## Finding the biaxial strain in the (110) plane at which LiGeBO4 (I-4) reaches a target band gap

The question is at which biaxial strain in the (110) plane the band gap of LiGeBO4 (I-4) reaches 7.52 eV, within 0.01 eV. This can be answered with calculations using G0W0@PBE in VASP. For the structures themselves, a relaxation with PBEsol was done first, and these calculations start from it. The set of settings is fixed at -0.5, 0, +0.5 and +1 %, and runs outside that set are not possible.

A first run at +1 % comes out at 7.44 eV. At an end of the range, the first value was too low. There is nothing further out to try, so the search steps inward to 0 %, where the value is 7.52 eV. That counts as a match for the target, and the search is finished after two runs.